The task is to find the thickness of a film with (10-10) faces at which the electron affinity of LiGaS2 (P-3m1) reaches 4.947 eV, within 0.010 eV. This is answered by calculations with PBEsol in VASP 6.6.1. Only the settings 9.2, 12.2, 15.3 and 18.3 Å are available for the runs.

The search begins at 18.3 Å, where the result is 4.976 eV. The first run, at the extreme setting, gave a value that was too high, which leaves only one direction open. The run at 15.3 Å comes next and yields 4.943 eV. This result is acceptable within the tolerance, which ends the search.